Which of 9 crystals of space group Imma has a formation energy of −2.49 eV/atom, within 0.09 eV/atom? This was determined by calculating the formation energy of one candidate at a time in GPAW with r2SCAN.

Earlier calculations provide mean nearest-neighbour distance for all candidates, as summarised below.

<table>
<tr><th>candidate</th><th>mean nearest-neighbour distance (Å)</th></tr>
<tr><td>ZrTiSe4</td><td>2.597</td></tr>
<tr><td>AlCuIr</td><td>2.467</td></tr>
<tr><td>KHg2</td><td>3.224</td></tr>
<tr><td>TiMoSe4</td><td>2.552</td></tr>
<tr><td>GeSnTe2</td><td>3.048</td></tr>
<tr><td>TiSnSe4</td><td>2.605</td></tr>
<tr><td>La2HfTiO7</td><td>2.094</td></tr>
<tr><td>LaGa2</td><td>2.824</td></tr>
<tr><td>AlCuPt</td><td>2.499</td></tr>
</table>

For crystals of space group Imma, earlier results show that a larger mean nearest-neighbour distance mostly goes with a higher formation energy. This was used to guide the choice.

A first calculation for GeSnTe2 yields −0.11 eV/atom. Too high a value is obtained, so the search moves to a smaller mean nearest-neighbour distance. AlCuIr, at 2.467 Å, gives −0.27 eV/atom. To bring the result down, La2HfTiO7 was tried, having a smaller mean nearest-neighbour distance of 2.094 Å. It gives −3.70 eV/atom. No crystal meeting the criterion was identified in three runs. The required mean nearest-neighbour distance is estimated to lie between 2.094 Å and 2.467 Å, judging from the results obtained and the rule followed in the search. None of the candidates not yet computed has a value in that range. The best result was recorded for La2HfTiO7: −3.70 eV/atom.